# Effect of strain along [010] under uniaxial stress on the minimum direct gap of Ge2SiN4 (Pm)

The strain along [010] under uniaxial stress at which Ge2SiN4 (Pm) attains a minimum direct gap of 3.183 eV, within 0.005 eV, is sought through calculations with LDA in GPAW 26.7.0. Values exist only at -1, 0, +1 and +2 %, with no intermediate settings.

Run one, at +2 %, gives 3.139 eV.

Since the result at the extreme setting was already too low, the search continues on the one remaining side with 0 %, which gives 3.218 eV.

A linear estimate places the target at about +0.9 %. The run at the nearest setting, +1 %, yields 3.186 eV.

As this lies within the tolerance, no further runs are needed. The search took three runs.

The following table lists all runs in chronological order.

| strain (%) | minimum direct gap (eV) |
|---|---|
| 2 | 3.139 |
| 0 | 3.218 |
| 1 | 3.186 |